The search covers 13 crystals of three elements. The goal is a maximum zone-centre phonon frequency without LO shift of 880.4 cm⁻¹, within 30.0 cm⁻¹. Each candidate is calculated in turn with PET-OMat-S in UPET 0.3.1.

The candidates and their known mean atomic mass are as follows:

| candidate | mean atomic mass (u) |
|---|---|
| ScAlAs2 (P3m1) | 55.45 |
| Pb7Se3S4 (R-3m) | 129.68 |
| SrScC4 (C2/m) | 30.10 |
| NbCo2Pt (Heusler) | 101.46 |
| MgIr2Si (Heusler) | 109.21 |
| Rh6SiGe (P4/mmm) | 89.77 |
| Lu3Te3N (P-62m) | 131.67 |
| Ti3Co4Ag (R-3m) | 60.90 |
| ZnCdTe2 (R3m) | 108.25 |
| FeCo2Ni (P4/mmm) | 58.10 |
| Si7PbC8 (P3m1) | 31.24 |
| HfSiO4 (C2/m) | 45.10 |
| AlCo2Mo (Cmmm) | 60.20 |

Earlier results on crystals of three elements give a trend. Where the mean atomic mass is higher, the maximum zone-centre phonon frequency without LO shift is mostly lower. The choice of candidate follows it.

The search starts with Ti3Co4Ag. The result is 289.3 cm⁻¹.

Since this falls short of the target, the search moves to a lower mean atomic mass. SrScC4 has 30.10 u and gives 1711.1 cm⁻¹.

A straight line through the last two results reaches the target at a mean atomic mass near 48.10 u. The closest candidate still left is HfSiO4 (45.10 u), which gives 823.5 cm⁻¹.

The value is too low. So the next pick is Si7PbC8, whose mean atomic mass is lower, at 31.24 u. It gives 897.0 cm⁻¹.

This crystal meets the target of 880.4 cm⁻¹. The search stops here.